Screening films with (11-20) faces for a target electron affinity

One of 8 films with (11-20) faces is wanted with an electron affinity of 4.094 eV, within 0.020 eV. Candidates are calculated one at a time with PBE, using the unnamed code. What earlier calculations tell us about the band gap of the candidates is summarised in this table.

\begin{tabular}{lrrr}
\hline
candidate & crystal structure & film & band gap (eV) \\
\hline
MgHgTeSe(11-20) & R3m & 9.0 Å & 1.4 \\
LiGaTe2(11-20) & R3m & 19.8 Å & 0.3 \\
Si3Ge2SnC2(11-20) & P3m1 & 3.6 Å & 0.7 \\
AlInSbAs(11-20) & P3m1 & 8.6 Å & 1.1 \\
Ga2SbAs(11-20) & P3m1 & 8.4 Å & 1.1 \\
Zn3CdS4(11-20) & P3m1 & 3.9 Å & 2.7 \\
MgAlInO4(11-20) & R3m & 8.3 Å & 1.8 \\
BN(11-20) & wurtzite & 5.1 Å & 3.9 \\
\hline
\end{tabular}

For films with (11-20) faces, previous calculations show that those with a larger band gap usually have a smaller electron affinity, and the search makes use of this trend. To start with, LiGaTe2(11-20) is calculated and gives 4.776 eV. Since the value is above the target, the search moves to a crystal with a larger band gap, namely MgAlInO4(11-20) (1.8 eV), which gives 3.910 eV. Drawing a straight line through the two latest results suggests a band gap of roughly 1.5 eV. The nearest remaining candidate is MgHgTeSe(11-20), at 1.4 eV, which yields 4.093 eV. This is within the tolerance of the target value, so this crystal is the answer.